At what thickness of a film with (11-20) faces is the ionisation energy of Li4SeS (R-3m) 5.23 eV, to within 0.01 eV? We find out with revTPSS calculations in VASP. The crystal structures come from an earlier relaxation with PBE. Runs are possible only at 4.2, 6.2, 8.3 and 10.4 Å.

The first try uses 8.3 Å and yields 5.32 eV. This exceeds the target, but one result cannot say which way to move. A second run at 10.4 Å gives 5.34 eV. Moving this way takes us away from the target. At 6.2 Å, on the opposite side, we get 5.30 eV. The direction is right, but the step is too short. At 4.2 Å, the value becomes 5.23 eV. This lies within the tolerance, so the search ends after four runs.